### What share of Ta replaced by W gives TaB2 (P6/mmm) the Poisson's ratio we are after

The question is simple: for which share of Ta replaced by W does the Poisson's ratio of TaB2 (P6/mmm) come to 0.2059, within a margin of 0.0040? Calculations with MACE-MPA-0 in MACE 0.3.16 supply the answer. The choice is limited, as the calculations can be carried out only at 0, 33.3, 66.7 and 100 %.

At 100 %, the starting point, the result is 0.2712.

The search began at an extreme setting, and the result came out too high. That leaves settings on one side only. Trying 33.3 % next gives 0.2057.

This falls within the tolerance of the target, and the search ends after two runs.